**A survey of crystals that contain selenium for a chosen longitudinal speed of sound**

Which of 11 crystals that contain selenium has a longitudinal speed of sound of 3.99 km/s, within 0.09 km/s? The longitudinal speed of sound is determined for one candidate at a time with UPET using PET-OMat-S.

The table below lists the mean nearest-neighbour distance of each candidate, taken from earlier calculations.

```
candidate     structure  mean nearest-neighbour distance (Å)
Sn2Pb2Te3Se      I4/mmm                                3.152
Sn2SeS             R-3m                                2.957
Mg5SeS4            C2/m                                2.599
Hg5SeS4              Cm                                2.607
MgCdHgSe3          P3m1                                2.649
Mg5Se2S3            R3m                                2.490
ZnCd4Te2Se2S         Cm                                2.608
MnCd4Te4Se          R3m                                2.774
Zn4Te2SeS          P3m1                                2.493
Mg3Hg3SeS5         P3m1                                2.524
Zn2Cd6Se5S3          Cm                                2.540
```

Since earlier results for crystals that contain selenium show that those with a larger mean nearest-neighbour distance mostly have a lower longitudinal speed of sound, the mean nearest-neighbour distance of each candidate offered a guide to where its longitudinal speed of sound would lie.

1. The search starts with Mg5Se2S3, for which the calculation gives 5.36 km/s.
2. As the result exceeds the target, the search turns to a crystal with a larger mean nearest-neighbour distance, namely MnCd4Te4Se (2.774 Å), and obtains 3.21 km/s.
3. On a linear estimate from the two latest results, the target corresponds to a mean nearest-neighbour distance of roughly 2.671 Å, so MgCdHgSe3 (2.649 Å), the closest of those left, is calculated next and yields 3.41 km/s.
4. The value lies below the target, which points to a candidate whose mean nearest-neighbour distance is smaller. For Zn2Cd6Se5S3, with 2.540 Å, the result is 3.84 km/s.
5. A straight line through the last two points indicates a mean nearest-neighbour distance of about 2.502 Å, and Zn4Te2SeS, whose mean nearest-neighbour distance of 2.493 Å is the nearest among the rest, returns 4.00 km/s.

This value matches the target of 3.99 km/s within the tolerance, so this crystal is the one sought.